The problem is to find the pressure at which the elastic constant C33 of SiO2 (P4_12_12) reaches 43.02 GPa, within 1.00 GPa. Calculations with PET-OMAD-S in UPET 0.3.1 are used to answer it. Runs may be carried out at 0, 1.5, 3 and 6 GPa, and at no other settings.

A first calculation at 0 GPa gives a value of 40.25 GPa. The first run was placed at one end of the range of settings, and its result came out too low. Only settings on one side are left to try, so the search moves to 1.5 GPa, which gives 43.18 GPa.

This value is close enough to 43.02 GPa, and the search is complete after two runs. Interpolated between the runs, the setting for exactly 43.02 GPa is about 1.42 GPa.